Runs with PBE in PySCF 2.15.1 are made on 9 crystals that contain zirconium, one candidate at a time, to find one with an effective electron mass of 1.0 mₑ to within 0.1 mₑ. The geometries used here come from an earlier relaxation with PBEsol.

Earlier calculations give the following values of band gap for the candidates.

| candidate | structure | band gap (eV) |
|---|---|---|
| BaZr2PbO6 | Pmm2 | 3.35 |
| Zr3HfO8 | P-43m | 4.21 |
| Zr3HfS8 | P-43m | 0.90 |
| ZrSnO3 | P4mm | 1.33 |
| ZrGeO4 | Cmmm | 1.31 |
| ZrSiC2 | P6_3mc | 0.85 |
| Li2ZrN2 | P-3m1 | 1.76 |
| Zr2SiGeO8 | Pm | 2.29 |
| ZrGeO4 | P4/nbm | 3.54 |

The choice is steered by earlier results for crystals that contain zirconium, in which band gap and effective electron mass mostly rise together, a larger band gap going with a larger effective electron mass. The calculation for BaZr2PbO6, the first candidate, gives 0.6 mₑ. Since that is too low, Zr3HfO8 is run next for its larger band gap (4.21 eV). It gives 1.2 mₑ. Linear estimate from the last two results: a band gap of about 3.92 eV. The closest remaining candidate is ZrGeO4 (P4/nbm), at 3.54 eV, which gives 1.0 mₑ. That is the one. Three runs in all.